# Matching a target maximum zone-centre phonon frequency without LO shift within crystals that contain tantalum

The aim was to identify which of 12 crystals that contain tantalum had a maximum zone-centre phonon frequency without LO shift of 672.5 cm⁻¹ within 20.0 cm⁻¹. Candidates were calculated one after the other with PET-OMAD-S in UPET. Earlier calculations had provided the volume per atom for every candidate, as summarised in the following table.

| candidate | structure | volume per atom (Å³) |
|---|---|---|
| TaW | Cmmm | 16.5 |
| HfTa2W2C5 | C2/m | 10.9 |
| Ta2SiGe | Immm | 15.9 |
| TaMo4CN4 | P-6m2 | 10.1 |
| TaGaNi2 | Heusler | 12.9 |
| ZrTaC2 | P4/mmm | 11.7 |
| TaPt2Si | Pmc2_1 | 15.3 |
| TaAl6W | C2/m | 15.2 |
| Ta2NbC3 | C2/m | 11.0 |
| TaMo | Cmmm | 16.4 |
| Ta2SiGe | Pmm2 | 16.1 |
| TaVMoC2 | R3m | 11.2 |

The selection relied on a trend observed earlier for crystals that contain tantalum: where the volume per atom was larger, the maximum zone-centre phonon frequency without LO shift was mostly lower.

The first candidate was TaMo, with a calculated maximum zone-centre phonon frequency without LO shift of 219.9 cm⁻¹.

This result was too low, so a crystal with a smaller volume per atom was taken next: HfTa2W2C5, with 10.9 Å³, gave 698.0 cm⁻¹.

A linear estimate from the last two results indicated a volume per atom of about 11.2 Å³. The nearest remaining candidate, TaVMoC2 (11.2 Å³), yielded 681.9 cm⁻¹.

This value fell within the tolerance, so the crystal was accepted and the search was concluded.